Among 11 crystals that contain zinc, which one has a formation energy of -1.3683 eV/atom (within 0.0800 eV/atom)? We compute candidates singly with SevenNet-l3i5 in SevenNet 0.13.0.

Earlier calculations give the volume per atom of each candidate, as the following table lists.

```
candidate            volume per atom (Å³)
Mg5ZnO6 (C2/m)                      9.739
ZnAlPS (R3m)                       20.487
MgScZn2 (Heusler)                  17.928
Zn3CdS4 (Amm2)                     22.741
ZnCdO2 (P-4m2)                     14.596
MgZnGe2O4 (P3m1)                   14.557
Mg2ZnO3 (C2/m)                      9.839
Mg3Zn2CdTe6 (Pm)                   33.175
NbZn2 (cubic Laves)                15.144
Zn2PCl (P-6m2)                     21.364
MgZn4Te2Se3 (R3m)                  26.820
```

We let earlier results guide the choice: for crystals that contain zinc, the formation energy is mostly higher where the volume per atom is larger.

First we compute ZnCdO2 and find a formation energy of -1.1944 eV/atom. Too high, so we turn to a smaller volume per atom and pick MgZnGe2O4 (14.557 Å³). The result is -1.3267 eV/atom. The search ends with MgZnGe2O4, which gives -1.3267 eV/atom and meets the target of -1.3683 eV/atom.